At which pressure does AlCuF4 (P-43m) reach a lattice parameter a of 4.3163 Å, within 0.0060 Å? We answer that by running SevenNet-l3i5 calculations in SevenNet. Keep in mind that the choices are 0, 2, 4 and 6 GPa. We can't do a run at any other setting.

At 0 GPa, the result is 4.4108 Å.

So far the result is too high. The physics helps here: pressure usually shortens the lattice parameters. Following that, we pick 2 GPa, which comes out at 4.3623 Å.

If you draw a straight line through the last two points, it reaches the target near 3.9 GPa. So we go to 4 GPa, the closest available, and get 4.3195 Å.

So we're within the tolerance, and that ends the search.

Putting all of those runs in one place, in order, gives the following table.

| pressure (GPa) | a (Å) |
|---|---|
| 0 | 4.4108 |
| 2 | 4.3623 |
| 4 | 4.3195 |